Hunting for a particular ionisation energy among films that contain indium

Among 14 films that contain indium, is there one whose ionisation energy comes to 5.191 eV, within 0.050 eV? The ionisation energy of each candidate is worked out in turn, using LDA in the unnamed plane-wave code. The table that follows sets out the band gap for each candidate, taken from earlier calculations.

```
candidate         crystal structure                     film  band gap (eV)
Ga2In3As2P3(010)               Imm2                    4.0 Å           1.24
ScInCdO4(11-20)                 R3m                    6.8 Å           1.65
In2SiS(11-20)                   R3m                    8.5 Å           0.33
In4Se3(100)                    Pnnm                   12.1 Å           0.16
AlInP2(11-20)                   R3m                    6.0 Å           0.53
In3AsP2(11-20)                 P3m1                    6.2 Å           0.40
GaIn3Te4(100)                 I-42m                    8.2 Å           0.36
In3Sb2P(110)                      –   14 Å, P at the surface           0.28
In3Sb2As(110)                     –  14 Å, As at the surface           0.39
GaInSbAs(11-20)                 R3m                    4.3 Å           1.29
InSb(110)                         –  14 Å, Sb at the surface           0.50
YSc2In2N5(010)                 Imm2                    6.9 Å           0.84
Al2GaInN4(100)                  I-4                    9.0 Å           0.42
InCuPI(11-20)                   R3m                    6.2 Å           0.70
```

Among films that contain indium, a larger band gap has usually gone hand in hand with a higher ionisation energy. That pattern steers the search.

First up is In4Se3(100): its ionisation energy comes out at 4.519 eV. That is too low, so the next candidate should have a larger band gap: YSc2In2N5(010), with 0.84 eV. It gives 4.217 eV. The result for YSc2In2N5(010) moved away from the target, against the rule of thumb, so the band gap is not all that counts. The search goes on. Since the value is below the target, a crystal with a larger band gap comes next. GaInSbAs(11-20), whose band gap is 1.29 eV, yields 5.215 eV. That settles it: this is the crystal that meets the target of 5.191 eV.